### Matching a target bulk modulus within a set of crystals that contain yttrium

We want to find, among 13 crystals that contain yttrium, one whose bulk modulus is 92.55 GPa to within 3.00 GPa. Each candidate is calculated in turn with PET-MAD-S 1.6 in UPET. For each candidate, the volume per atom is known from earlier work, and the table below summarises it.

| candidate | structure | volume per atom (Å³) |
|---|---|---|
| Y4GaSb | R-3m | 30.1 |
| La2YCd3 | P-3m1 | 28.7 |
| Y5GaN6 | P3m1 | 16.3 |
| Y6AlGaC2 | Fm-3m | 23.0 |
| Y3Al2InN6 | Cm | 14.6 |
| Y2MgGeSb | Pmc2_1 | 24.5 |
| YSc4InN6 | P2/m | 12.1 |
| YAgSi | P-62m | 20.1 |
| YPdGe | half-Heusler | 21.8 |
| Y6Tl2SiC | Fm-3m | 26.8 |
| CsYCdN2 | P-4m2 | 24.9 |
| YIn5N6 | P31m | 16.0 |
| YSb | rock salt | 29.8 |

Earlier results for crystals that contain yttrium show that those with a larger volume per atom mostly have a lower bulk modulus, and this guides which candidate to try next.

1. For La2YCd3, the first candidate, the calculation yields 52.12 GPa.
2. Below target. The next choice is Y6AlGaC2, with a smaller volume per atom of 23.0 Å³. Its result is 87.09 GPa.
3. From a straight line through the previous two points, the target should correspond to a volume per atom near 22.1 Å³. YPdGe, with 21.8 Å³, is the closest candidate left and comes out at 92.06 GPa.

This is the crystal we were looking for, so the search ends here, after three runs.